Which biaxial strain in the (001) plane puts the mean nearest-neighbour distance of Zn4CdSe5 (I-4m2) at 2.4560 Å, within 0.0020 Å? Calculations with Stillinger-Weber in LAMMPS settle it. Runs are only available at -2.4, -1.2, 0, +1.2 and +2.4 %.

At 0 % the result is 2.4768 Å. The value is too high, and since stretching a crystal usually moves its atoms apart, the next run uses −1.2 %. It gives 2.4667 Å.

A linear estimate from the last two runs points to about −2.5 %, so I ran the nearest setting, −2.4 %: 2.4571 Å. That is within the tolerance, so the search stops here.

For reference, here are all the runs in the order they were made.

```
strain (%)  mean nearest-neighbour distance (Å)
0                                        2.4768
−1.2                                     2.4667
−2.4                                     2.4571
```